Which of 12 crystals that contain carbon has a shear modulus of 128.79 GPa, within 5.00 GPa? We answer this by calculating candidates one by one with PBEsol in the unnamed plane-wave code.

Earlier calculations give the volume per atom for every candidate, as listed in the following table.

| candidate | volume per atom (Å³) |
|---|---|
| ZrTiC2 (P-3m1) | 11.33 |
| Ta3VC4 (Cmmm) | 10.47 |
| TiAlC2 (P4/mmm) | 9.82 |
| Ta5NbC3 (P31m) | 13.64 |
| HfTa2NbC4 (C2/m) | 11.24 |
| Zr2NbCN2 (P-3m1) | 11.63 |
| TiNbCN (C2/m) | 10.22 |
| Ti3NbCN3 (Cm) | 9.76 |
| HfTa3Al2C2 (P3m1) | 14.56 |
| ZrAlC2 (R-3m) | 11.30 |
| ZrHfAsC (P3m1) | 15.79 |
| Ti2VC3 (Immm) | 9.46 |

Earlier results for crystals that contain carbon show that those with a larger volume per atom mostly have a lower shear modulus. This guides the choice of the next candidate. The search opens with HfTa2NbC4, whose shear modulus is 220.16 GPa. Since the result is too high, we move to HfTa3Al2C2, whose volume per atom of 14.56 Å³ is larger. Its result is 128.51 GPa. It matches the target of 128.79 GPa, and the search stops with this crystal.